Of 10 crystals of space group Pm, one was sought with a longitudinal speed of sound of 6.5 km/s, within 0.1 km/s. The longitudinal speed of sound was calculated candidate by candidate, using SevenNet-l3i5 in SevenNet 0.13.0. Before the runs, the mean atomic mass of all candidates was available, as follows.

| candidate | mean atomic mass (u) |
|---|---|
| Y3AlN4 | 43.7 |
| AlGa2In5Sb5P3 | 90.1 |
| Ga3In3TeSe5 | 89.7 |
| MnCoNi2B4 | 34.3 |
| Ti4Ni4Si3Ge | 48.6 |
| NiPt3Si2Ge2 | 105.7 |
| Mg3CdCu2Te6 | 89.8 |
| NiPd3Ru2Si3 | 73.8 |
| Nb3AlGa2N8 | 39.8 |
| CoNi2IrSi4 | 60.1 |

Earlier results for crystals of space group Pm showed that those with a higher mean atomic mass mostly had a lower longitudinal speed of sound. This guided the choice of candidates.

Run 1 was on MnCoNi2B4. The longitudinal speed of sound came to 7.6 km/s.

To bring the value down toward the target, a higher mean atomic mass was tried: CoNi2IrSi4, at 60.1 u, which gave 5.5 km/s.

A straight line through the last two results put the target at a mean atomic mass of about 47.8 u. Of those left, Ti4Ni4Si3Ge came nearest (48.6 u) and gave 6.5 km/s.

Its result lay within the tolerance, so this was the crystal looked for. The search ended after three runs.